## Looking through crystals of space group Pm for a given band gap

I used r2SCAN in VASP 6.6.1 to find which of 11 crystals of space group Pm reaches a band gap of 0.76 eV. The tolerance was 0.07 eV, and each run covered one candidate. This table lists the known mean atomic mass of every candidate.

```
candidate       mean atomic mass (u)
Y3Al3Ga2N8                      37.4
Nb7NiSi8                        58.4
Ni3PdRu4Si4                     66.6
Zn2SeS                          60.4
Ni3PdB2                         50.7
Hf2CN                           95.7
Sc4AlIn3N8                      41.5
Si5Ge3                          44.8
Al5In3Sb3As2P3                  68.0
In3Ag3BiSb                     124.9
Al6Sb4AsP                       62.9
```

For crystals of space group Pm, earlier results link the two properties in opposite directions. Those with a higher mean atomic mass mostly have a smaller band gap. I picked candidates on that basis.

I started with Nb7NiSi8, which gives 0.00 eV.

This falls short. Sc4AlIn3N8 has a lower mean atomic mass, 41.5 u, so I tried it next. It gives 1.55 eV.

The last two results, on a straight line, reach the target at a mean atomic mass near 50.1 u. Among the candidates left, Ni3PdB2 is nearest with 50.7 u. It comes out at 0.00 eV.

A straight line through the last two results puts the target at a mean atomic mass of about 46.2 u. Si5Ge3 comes nearest among those left, at 44.8 u. It gives 0.75 eV.

This is the one. The search among the crystals stops here.